At what strain along [100] under uniaxial stress does the longitudinal speed of sound of LiPN2 (I-42d) reach 9.47 km/s, to within 0.01 km/s? This is answered with a series of PBEsol calculations in Quantum ESPRESSO 7.5. Only the settings -1, 0, +1 and +2 % are available for runs in this workflow.

At 0 %, the initial run yields 9.57 km/s.

Since the value is too high and one run gives no sense of direction, +2 % is tried next. The result is 9.47 km/s.

That is within the tolerance of the target value, and no further runs are needed.